### Matching the band gap of ZnHgS2 (P6_3mc) to a target by changing the pressure

The aim is to find the pressure at which ZnHgS2 (P6_3mc) has a band gap of 1.481 eV, to within 0.008 eV. Calculations use HSE06@PBE in GPAW. The crystal structures were relaxed beforehand with r2SCAN. Runs are possible only at 0, 1.5, 3 and 4.5 GPa.

First run: 0 GPa, giving 1.360 eV. The starting setting was at the edge of the range, and its value is too low. So the search can only move one way. Next is 3 GPa, with a result of 1.457 eV. The step helped but was not enough. A run further on, at 4.5 GPa, gives 1.498 eV. The results for 3 GPa and 4.5 GPa lie on either side of 1.481 eV. The two settings are neighbours, and both results miss the tolerance. 4.5 GPa is the closest, with 1.498 eV. A straight line between the results reaches the target at roughly 3.9 GPa.